**On the pressure required for a given lattice parameter c of CaHfAl2O6 (R32)**

The task is to find the pressure at which the lattice parameter c of CaHfAl2O6 (R32) reaches 12.4311 Å, within 0.0200 Å. This is answered by calculations with MACE-MPA-0 in MACE. The settings for which runs can be made are limited to 0, 3, 6, 9 and 12 GPa. Values between or beyond these cannot be calculated.

At 6 GPa, the first calculation yields 12.5133 Å. It is known that pressure usually shortens the lattice parameters. As the value so far is too high, the next setting lies on the side this indicates, and the run at 12 GPa gives 12.3609 Å. Drawing a straight line through the last two points puts the target near 9.2 GPa. The next run is therefore made at 9 GPa, the nearest available setting, and gives 12.4344 Å. This is within the tolerance, and the search ends here.